We search for the pressure that sets the Poisson's ratio of TiPtGe (half-Heusler) to 0.3453 within 0.0010. Each run uses PBEsol in VASP. Calculations are available only at 0, 3, 6 and 12 GPa.

Our first run uses 0 GPa and returns 0.3305. A value that is too low results from the first, extreme setting. Only the settings on one side stay in play. 6 GPa follows and gives 0.3455.

The search is complete after two runs, as this result lies within the tolerance. An interpolation between the runs places exactly 0.3453 near 5.92 GPa.